The question here is at which pressure the lattice parameter a of YAlO3 (cubic perovskite) reaches 3.6669 Å, within 0.0020 Å. Calculations with MACE-MPA-0 in MACE are used to answer it. Only the settings 0, 2.5, 5 and 7.5 GPa can be used for the calculations.

Starting at 5 GPa, the calculation gives 3.6810 Å. So far the result is too high. It is known that pressure usually shortens the lattice parameters, and this points to 7.5 GPa as the next setting. That run gives 3.6671 Å. The value falls within the tolerance of the target, which completes the search in two runs.